We sought the strain along [11-20] under uniaxial stress at which the volume per atom of VSi2 (P6_422) reaches 12.745 Å³, within 0.004 Å³, using SevenNet-0 calculations in SevenNet. Within this study, runs can be made at -2.4, -1.6, -0.8 and 0 % and at no other setting.

A first calculation at −0.8 % results in 12.771 Å³.

At this stage the result was too high. It is known that stretching a crystal usually gives it more volume, so −1.6 % was chosen next, giving 12.743 Å³. This lies within the tolerance, and the search for 12.745 Å³ ended after two runs.